**Finding a crystal with a given surface energy among films with (001) faces that contain carbon**

Which of 13 films with (001) faces that contain carbon has a surface energy of 2.42 J/m², within 0.10 J/m²? To answer this, r2SCAN calculations are run in the unnamed code on one candidate after another. The mean nearest-neighbour distance of each candidate, known from earlier calculations, is listed in the table below.

```
candidate,crystal structure,film,mean nearest-neighbour distance (Å)
Ti6CN5(001),Cmmm,6.4 Å,2.0655
NbC(001),rock salt,9.0 Å,2.1384
CO2(001),P4_12_12,9.9 Å,1.3304
Ta4NbC4(001),I4/m,6.7 Å,2.1351
TiC(001),rock salt,8.6 Å,2.1205
Ta2C(001),Fd-3m,4.4 Å,2.1592
Ag2CO3(001),P2_1/m,4.9 Å,1.5548
Si2C(001),Fd-3m,4.0 Å,1.9730
HfTa2C3(001),Immm,9.6 Å,2.2015
Ta2NbC3(001),Immm,4.7 Å,2.1750
Hf2TiC3(001),I4/mmm,13.5 Å,2.1907
CaC2(001),I4/mmm,12.7 Å,1.6827
Hf3CN2(001),Immm,14.5 Å,2.2257
```

The choice was guided by a trend seen in earlier results for films with (001) faces that contain carbon, namely that a larger mean nearest-neighbour distance mostly comes with a higher surface energy.

The first candidate is Hf3CN2(001), and its surface energy comes out as 2.70 J/m².

This is too high, so a crystal with a smaller mean nearest-neighbour distance is tried next: Ta2C(001), whose mean nearest-neighbour distance is 2.1592 Å. It gives 2.44 J/m².

This value meets the target within the tolerance, so this crystal is the one being looked for.